Which of 10 crystals that contain lutetium has an effective electron mass of 0.87 mₑ, within 0.03 mₑ? Candidates are calculated one at a time with r2SCAN+rVV10 in VASP. Structural relaxation had been carried out beforehand with r2SCAN. Values of the band gap from earlier calculations are available for the candidates and are summarised below.

| candidate | structure | band gap (eV) |
|---|---|---|
| LuAlO3 | P6_3/mmc | 4.122 |
| Lu3Y3Ta2O14 | C2 | 3.903 |
| K2LiLuCl6 | R-3m | 5.670 |
| Cs2LiLuCl6 | R-3m | 5.851 |
| La2LuAl3O9 | P-3m1 | 3.832 |
| Lu2AlGaO6 | Cm | 3.789 |
| LaLuAl2O6 | P4/mmm | 3.709 |
| La2LuAlO6 | C2/m | 4.224 |
| Rb2LiLuCl6 | R-3m | 5.819 |
| LuYSi2O7 | C2/m | 5.239 |

Earlier results for crystals that contain lutetium show that those with a larger band gap mostly have a larger effective electron mass. This was used to guide the choice.

K2LiLuCl6 is calculated first. Its effective electron mass is 0.61 mₑ. Too low a value calls for a larger band gap. The next candidate, Cs2LiLuCl6 with 5.851 eV, gives 1.44 mₑ. From the last two results, a linear estimate gives roughly 5.727 eV for the band gap. The candidate left that comes nearest is Rb2LiLuCl6 (5.819 eV). It gives 0.89 mₑ. This is the crystal being searched for, and the search ends after three runs.